**Biaxial strain in the (001) plane needed for a given volume per atom in Fe3C2 (I4/mmm)**

Calculations with PBE, run in VASP, were used to find the biaxial strain in the (001) plane that brings the volume per atom of Fe3C2 (I4/mmm) to 9.290 Å³, allowing a deviation of 0.010 Å³. For this question the available runs cover 0, +0.5, +1 and +1.5 % only.

At 0 %, the starting point, the calculation yields 9.193 Å³. The value so far is too low, and since stretching a crystal usually gives it more volume, the next setting to try is +0.5 %, which gives 9.260 Å³. That moved toward the target without reaching it. Going further, to +1 %, gives 9.327 Å³. Although +0.5 % and +1 % are adjacent settings whose results enclose the target of 9.290 Å³, neither falls within the tolerance, so the search finds no match. Of the two, +0.5 % comes closest at 9.260 Å³. A linear interpolation between them suggests the target would be reached near +0.72 %.